Goal: the biaxial strain in the (001) plane at which MgSnO2 (Imma) has a band gap of 1.97 eV, within 0.01 eV. Calculations with r2SCAN in VASP 6.6.1. Before these runs, each structure was relaxed with rev-vdW-DF2. The settings are limited to 0, +1, +2 and +3 %.

First run at +2 %: 2.04 eV.

Too high. A second run at +3 % shows which way to go. It gives 1.97 eV. This lies within tolerance. No further runs are needed.